I sought the biaxial strain in the (11-20) plane at which the density of Hf2TiSe6 (P-3m1) reaches 6.852 g/cm³ within 0.010 g/cm³, using PBE+D3(BJ) calculations in the unnamed plane-wave code. Calculations can be carried out only at the following settings: 0, +0.8, +1.6 and +2.4 %.

I began at +0.8 % and obtained 6.949 g/cm³.

It is known that stretching a crystal usually lowers its density. As my value so far was too high, I moved to +1.6 %, where the calculation gave 6.854 g/cm³.

The result agrees with the target within the tolerance, and the search was complete after two runs.